Aim: find which of 15 crystals that contain calcium has an effective hole mass of 0.64 mₑ, within 0.10 mₑ. The effective hole mass is calculated with PBEsol in VASP 6.6.1, one candidate at a time. Known values of band gap from earlier calculations are given in the table for each candidate.

```
candidate            band gap (eV)
Ca3AsI3 (Pm-3m)               1.18
CaZnCd2O4 (Amm2)              0.52
Ca3SbCl3 (Pm-3m)              1.65
Ca2CdC3N6 (C2/m)              2.93
CaMg2SbAs (P-3m1)             0.89
CaSe (P6_3/mmc)               2.30
CaY2Te2Se2 (P2/m)             0.82
Cs2CaV4O12 (P4/mmm)           2.45
CaLi2GeO4 (I-42m)             4.21
CaHf2SnO6 (Amm2)              2.74
CaPb3Te4 (Pm-3m)              0.73
BaCaZr2O6 (Cmmm)              3.10
BaCaZrHfO6 (I-4)              3.88
Ca2ZrPtO6 (C2/m)              1.31
CaF2 (Pnnm)                   6.80
```

Earlier results for crystals that contain calcium show a trend. Those with a larger band gap mostly have a larger effective hole mass. This guides the choice of candidates.

The first candidate, BaCaZrHfO6, gives 1.27 mₑ. This is too high. The next choice is Ca2CdC3N6, whose band gap is smaller, at 2.93 eV. It gives 1.08 mₑ. A straight line through the last two results puts the target at a band gap of about 0.73 eV. Of the candidates left, CaPb3Te4 comes nearest with 0.73 eV, and it gives 0.11 mₑ. A linear estimate places the target near a band gap of 1.93 eV. The next candidate is Ca3SbCl3 (1.65 eV), the closest of those remaining, with a result of 0.34 mₑ. A straight line through the last two results puts the target at a band gap of about 2.85 eV. Closest among those left is CaHf2SnO6 (2.74 eV), which gives 0.70 mₑ. This is the crystal we were looking for. No further candidate is needed.